We want to know at which shear strain between [010] and [001] the band gap of Ga3AlN4 (Pm) comes to 2.352 eV, allowing a deviation of 0.007 eV. Calculations with PBEsol in VASP 6.6.1 give the answer. You may choose only among 0, +1.5, +3 and +4.5 %, since no other settings can be run.

The search begins with a run at +3 %, which gives 2.301 eV. The value is below the target. With only one run, the direction is not yet known, so we try +4.5 % next, which gives 2.246 eV.

A linear estimate from the last two runs puts the target near +1.6 %. The nearest setting we can use is +1.5 %. It gives 2.350 eV. This meets the tolerance, and the search finishes.